The task was to find the pressure that brought the lattice parameter a of AlGa3O6 (Cm) to 12.3710 Å, within 0.0100 Å. Each run was a PBE calculation done in VASP 6.6.1. We restricted ourselves to 0, 2, 4 and 8 GPa, because no calculations could be carried out at any other setting.

As a starting point we chose 4 GPa. The result was 12.2433 Å. We were too low at this stage. Since pressure usually shortens the lattice parameters, we moved to 2 GPa, on the side that should correct this. That run gave 12.3086 Å. A linear estimate from the last two runs put the target near 0.1 GPa. We used 0 GPa, the closest setting we could take, and obtained 12.3771 Å. This met the target of 12.3710 Å within the tolerance, so we stopped.